# Setting the volume per atom of CoNi7Si4Ge4 (Pm) by biaxial strain in the (010) plane

The aim here is to find the biaxial strain in the (010) plane at which CoNi7Si4Ge4 (Pm) has a volume per atom of 12.798 Å³, give or take 0.007 Å³. Each run uses SevenNet-0 in SevenNet. Runs can be done only at -2, -1, 0, +1 and +2 %, and at no other settings.

We start at +2 %, which gives 12.881 Å³. The value so far is too high. Since stretching a crystal usually gives it more volume, the next run uses +1 %, which gives 12.858 Å³. Using a straight line through the two latest runs, the estimate is about −1.6 %. The nearest setting available is −2 %. Result: 12.748 Å³. Drawing a straight line through the last two results puts the target near −0.6 %. We run the nearest available setting, −1 %, and get 12.795 Å³. This result is within tolerance, and the search is done.